This search determines the strain along [110] under uniaxial stress that brings the density of TaNbC2 (P4/mmm) to 11.151 g/cm³, within 0.008 g/cm³. Calculations use PBEsol and are performed in VASP. Runs are available only at the following settings: -0.75, 0, +0.75 and +1.5 %.

The first run is made at 0 % and gives 11.258 g/cm³. The current result is too high. It is known that stretching a crystal usually lowers its density. Accordingly, +1.5 % is chosen next. Result: 11.151 g/cm³. The search is terminated: the tolerance is satisfied after two runs.